# Screening crystals that contain ruthenium for a given basal-plane product of resistivity and mean free path

We search 9 crystals that contain ruthenium for a basal-plane product of resistivity and mean free path of 5.32 ×10⁻¹⁶ Ω m², within 0.20 ×10⁻¹⁶ Ω m². Each candidate is calculated in turn with PBEsol in the unnamed plane-wave code.

For each candidate, the Fermi velocity is known from earlier work. The table collects these results.

```
candidate  structure  mean Fermi velocity (×10⁵ m/s)
IrRu3          P-6m2                            6.13
Cu2Ru      CdI2 type                            4.34
AlCuIrRu        P3m1                            3.76
PtRhRu2         P4mm                            4.91
IrRu           P-3m1                            5.40
NbRu2         I4/mmm                            4.30
TiTaRhRu        P4mm                            3.77
AlRhRuW         P4mm                            5.31
TiCuAgRu        P4mm                            3.79
```

Earlier results for crystals that contain ruthenium show that those with a higher Fermi velocity mostly have a smaller basal-plane product of resistivity and mean free path. This guides the choice of candidate.

The first candidate is NbRu2. Its basal-plane product of resistivity and mean free path comes out at 6.76 ×10⁻¹⁶ Ω m².

This lies above the target. We therefore try Cu2Ru, whose Fermi velocity is higher, at 4.34 ×10⁵ m/s. Its result is 5.33 ×10⁻¹⁶ Ω m².

This is the crystal that was sought.